The aim was to find the share of Ni replaced by Pd at which ScNiSb (half-Heusler) has a lattice parameter a of 6.1054 Å, to within 0.0100 Å, using PBEsol calculations in Quantum ESPRESSO. The available runs are restricted to 0, 25, 50, 75 and 100 %, and intermediate settings were not computed.

A first calculation at 75 % yields 6.2283 Å.

The value is above the target, but a single run gives no direction, so we tried 50 % next and obtained 6.1655 Å.

A linear estimate from the last two runs points to about 26 %. We used 25 %, as near to this as possible, and found 6.1003 Å.

This is within the tolerance, which ends the search after three runs.